We seek the pressure at which BaMnAsP (I4/mmm) has a lattice parameter c of 23.044 Å. A deviation of 0.009 Å is accepted. The lattice parameter c is calculated with PBEsol, using VASP. Runs are possible at 0, 0.5, 1 and 2 GPa, and at no other setting.

The search starts at 0 GPa, which gives 23.089 Å.

So far the result is too high. It is known that pressure usually shortens the lattice parameters. The search therefore moves to 1 GPa. The value there is 22.990 Å.

On a linear estimate, the target lies at about 0.45 GPa. The nearest setting we can use is 0.5 GPa. There the value is 23.038 Å.

The target of 23.044 Å is thus met. The search required three runs.